**Solution: the biaxial strain in the (001) plane needed for a given minimum direct gap of BaSrZr2O6 (Pmm2)**

We look for the biaxial strain in the (001) plane that brings the minimum direct gap of BaSrZr2O6 (Pmm2) to 3.369 eV, allowing a deviation of 0.010 eV. Each run uses PBE in SIESTA. These calculations use structures that had already been relaxed with r2SCAN. The available settings are -1.5, -0.75, 0, +0.75 and +1.5 %, and no other values can be run.

We start at 0 %. The result is 3.478 eV.

This is too high, and a single run does not show which way to go, so a second run is made at +0.75 %. It gives 3.420 eV.

A linear estimate based on the last two runs gives about +1.41 %. Running at the nearest setting, +1.5 %, yields 3.365 eV.

Since this value lies within the tolerance, no further run is needed.